For 11 crystals that contain aluminium, the question is which one reaches an elastic constant C13 of 123.24 GPa within 3.00 GPa. One candidate after another is calculated with r2SCAN+rVV10, using the unnamed code.

Known from earlier calculations, the volume per atom of the candidates is as follows.

```
candidate      structure  volume per atom (Å³)
TiAl              P4/mmm                 15.97
Al2O3                R-3                  8.88
GaAlP2              P3m1                 20.29
Al4TeSe2S           P3m1                 25.66
GaAlN2              P3m1                 10.84
AlGa2In2P5         I-4m2                 22.23
AlGaCu2O4          P-3m1                 10.30
GaAlSb2            P-4m2                 28.83
Al2O3               R-3c                  8.47
Ba4TaNbAl2O12     I4/mmm                 12.75
HfAl2SnO6         P4/mmm                  9.95
```

Previous results show a trend within crystals that contain aluminium: a larger volume per atom mostly goes with a lower elastic constant C13. The search uses this to choose.

The search starts with Al4TeSe2S, whose elastic constant C13 is found to be 9.41 GPa. This is too low, so a crystal with a smaller volume per atom comes next: Al2O3 (R-3c), whose volume per atom is 8.47 Å³. It gives 122.58 GPa. This crystal is therefore the one sought, and the search ends.